Control of the mean nearest-neighbour distance of LaYAl2O6 (I-42m) through the biaxial strain in the (001) plane

I searched for the biaxial strain in the (001) plane at which the calculated mean nearest-neighbour distance of LaYAl2O6 (I-42m) equals 2.008 Å within 0.001 Å. All runs used PBE in VASP. Only a fixed set of settings could be run, namely -3, -2, -1 and 0 %.

The first run, at -2 %, gave 2.001 Å.

The last result was too low, and because stretching a crystal usually moves its atoms apart, the following run used -1 %. It returned 2.008 Å.

This falls within the tolerance, and the search was complete.